## Searching films that contain oxygen for a given electron affinity

The question is which of 9 films that contain oxygen reaches an electron affinity of 1.8 eV, give or take 0.1 eV. Each candidate gets its own HSE06@PBE calculation in GPAW. Before any of this, the crystal structures were relaxed using r2SCAN. Here is the band gap of each candidate, from earlier calculations:

\begin{tabular}{lrrr}
\hline
candidate & crystal structure & film & band gap (eV) \\
\hline
LaTaSiGeO8(100) & I-4m2 & 3.5 Å & 3.93 \\
HfO2(100) & Pca2\_1 & 10.4 Å & 6.00 \\
In2O3(100) & C2/m & 17.4 Å & 2.11 \\
Al2CO(11-20) & P-6m2 & 6.9 Å & 3.30 \\
Al2O3(100) & C2/m & 5.7 Å & 6.17 \\
MgO(10-10) & wurtzite & 8.6 Å & 4.49 \\
ZrSeO(100) & P4/nmm & 3.6 Å & 2.40 \\
ZrO2(110) & I4\_1/amd & 4.2 Å & 4.70 \\
Ca2PbO4(010) & Pbam & 14.6 Å & 2.81 \\
\hline
\end{tabular}

So to pick the next candidate, we lean on what earlier results show for films that contain oxygen: those with a larger band gap mostly have a smaller electron affinity. We begin with Al2CO(11-20) and get an electron affinity of 2.6 eV. Since the result is above the target, we pick MgO(10-10) with its larger band gap of 4.49 eV. That gives 2.3 eV. The value being too high, the search turns to ZrO2(110), which has a larger band gap (4.70 eV). Its calculated value is 1.8 eV. This crystal fits, and the search ends after three runs.